## Which strain along [010] under uniaxial stress brings RbAgAu6S4 (Cm) to the target minimum direct gap?

The aim is to find the strain along [010] under uniaxial stress at which RbAgAu6S4 (Cm) reaches a minimum direct gap of 0.93 eV, to within 0.01 eV. We use LDA calculations, run in SIESTA 5.4.2. Before these calculations, all structures were relaxed with PBE. We can only run the calculation at -2, -1, 0, +1 and +2 %.

The first run, at 0 %, gives 0.86 eV. We are below the target but do not yet know which way to go, so we also run at -1 %. That gives 0.93 eV. That falls within the tolerance, which finishes the search after two runs.